Finding the share of Sn replaced by Ge at which SnO2 (Pbcn) reaches a target band gap

To find the share of Sn replaced by Ge that gives SnO2 (Pbcn) a band gap of 1.214 eV (within 0.010 eV), I ran a series of PBEsol calculations in VASP 6.6.1. Of all the settings one might want, only 0, 25, 50, 75 and 100 % can actually be computed.

At 25 % the result is 1.236 eV. Since the result is too high and a single run cannot tell the direction, I checked 50 % as well. The result there is 1.315 eV.

The direction was wrong. Going the other way, to 0 %, the result is 1.209 eV. That counts as a match for the target, and the search is finished after three runs. Between the runs, an interpolation gives about 4.6 % as the setting for exactly 1.214 eV.